Question: which of 14 crystals of space group R-3 reaches a Young's modulus of 62.65 GPa, within 8.00 GPa? I compute candidates one by one using PET-OMAD-S in UPET 0.3.1. I start from the volumes per atom of the candidates, which earlier calculations provide:

| candidate | volume per atom (Å³) |
|---|---|
| MgTiO3 | 10.19 |
| AlGaF6 | 11.45 |
| MgNiO3 | 9.33 |
| CaZnC2O6 | 10.65 |
| MgSnO3 | 11.34 |
| Li6InAuS4 | 17.92 |
| In6MoO12 | 12.33 |
| Sn | 30.54 |
| ZrCu2WO6 | 11.11 |
| Zr3SnO8 | 11.44 |
| CaTiO3 | 11.91 |
| LiW6Se8 | 19.93 |
| MgSiO3 | 8.85 |
| La2WS6 | 22.57 |

Earlier results for crystals of space group R-3 show that those with a larger volume per atom mostly have a lower Young's modulus. I use this to guide the choice. The search begins with MgSnO3, with a Young's modulus of 195.11 GPa. That is too high, so I turn to a crystal with a larger volume per atom: LiW6Se8, at 19.93 Å³. It gives 66.25 GPa. That puts it within the tolerance of the target, so this is the crystal sought, found after two runs.